Which of 12 crystals of space group Pmmm has a maximum zone-centre phonon frequency without LO shift of 604.0 cm⁻¹ within 20.0 cm⁻¹? To answer this, candidates were calculated one after another using PET-OMat-S as implemented in UPET. The table below lists the candidates together with their mean atomic mass, which is known in advance.

| candidate | mean atomic mass (u) |
|---|---|
| Ta2ZnSn | 136.5 |
| Ti2TaRuSi4 | 61.3 |
| Sc2GaInN4 | 41.3 |
| Mn3Co3Ni2N2 | 48.7 |
| CaAlAgAs2 | 65.0 |
| Fe2Ni3Au3 | 109.8 |
| Mn6CuPt5 | 114.0 |
| Co3Ag | 71.2 |
| Ti2TaIrO8 | 49.7 |
| MnFe2Co2Ni7 | 57.9 |
| FeCoCuPd | 71.2 |
| VCoSi2 | 41.5 |

Previous results for crystals of space group Pmmm show a general tendency for the maximum zone-centre phonon frequency without LO shift to be lower when the mean atomic mass is higher, and candidates were chosen with this in mind.

The first calculation, for CaAlAgAs2, yields a maximum zone-centre phonon frequency without LO shift of 235.6 cm⁻¹. As the result falls short of the target, we turned to Sc2GaInN4, whose mean atomic mass is lower (41.3 u). The calculated value is 602.2 cm⁻¹. This is the crystal sought, identified after two runs.